VASP calculations with PBE+D3(BJ) guide the search. The target is a volume per atom of 36.96 Å³ for CdHgI2Br2 (P-4m2), within 0.05 Å³. We vary the biaxial strain in the (001) plane. Only a fixed set of settings is available: -3, -1.5, 0, +1.5 and +3 %.

The search starts at 0 %, with a result of 36.64 Å³. Our current result is too low. Because stretching a crystal usually gives it more volume, we choose +3 % next. That run gives 36.95 Å³. This is close enough. We end the search here.